The task is to find, among 12 crystals that contain germanium, a crystal whose formation energy is −0.8959 eV/atom to within 0.0500 eV/atom. Each candidate is calculated in turn with revTPSS, using VASP.

The table below lists the volume per atom of every candidate, taken from earlier calculations.

```json
[
  {"candidate": "Si5Ge", "structure": "P3m1", "volume per atom (Å³)": 20.6},
  {"candidate": "ZrTiSiGe", "structure": "Pmmm", "volume per atom (Å³)": 16.6},
  {"candidate": "Si4GeSn3", "structure": "P2", "volume per atom (Å³)": 25.6},
  {"candidate": "Ti2MoSi4Ge2", "structure": "C222", "volume per atom (Å³)": 14.0},
  {"candidate": "TiSi3Ge4", "structure": "P-43m", "volume per atom (Å³)": 22.6},
  {"candidate": "GeSn3C4", "structure": "P-43m", "volume per atom (Å³)": 15.1},
  {"candidate": "Ti2PdPtSiGe", "structure": "Pmm2", "volume per atom (Å³)": 16.9},
  {"candidate": "GeSnTeS", "structure": "R3m", "volume per atom (Å³)": 25.7},
  {"candidate": "GeSn3Pb4", "structure": "P2", "volume per atom (Å³)": 36.8},
  {"candidate": "Mg4Si2GeSnN8", "structure": "P1", "volume per atom (Å³)": 11.9},
  {"candidate": "Th2SiGeO8", "structure": "I-4m2", "volume per atom (Å³)": 14.0},
  {"candidate": "PtGeTeS", "structure": "R3m", "volume per atom (Å³)": 19.8}
]
```

Since earlier results for crystals that contain germanium show that those with a larger volume per atom mostly have a higher formation energy, we let the volume per atom guide our choice.

As a first candidate we take Ti2MoSi4Ge2, which gives −0.6263 eV/atom.

The result lies above the target. Following the rule of thumb, we pick a crystal whose volume per atom is smaller, namely Mg4Si2GeSnN8 (11.9 Å³), and obtain −0.8657 eV/atom.

That makes this crystal the one sought, and no further candidates need to be checked.